To find the biaxial strain in the (001) plane at which Si2GeO6 (C222) has a volume per atom of 14.803 Å³ (within 0.010 Å³), I did a series of SevenNet-0+D3(BJ) runs with SevenNet 0.13.0. Bear in mind that the only settings available for runs are 0, +1, +2 and +3 %.

At 0 %, the starting point, the result was 14.696 Å³. So far the value had come out too low. As stretching a crystal usually gives it more volume, the sensible next step was +2 %, and that run gave 14.893 Å³.

Drawing a straight line through the last two results gives about +1.1 % for the target. The closest setting I could use was +1 %, and there the result was 14.799 Å³. That falls within the tolerance, so no further runs were needed.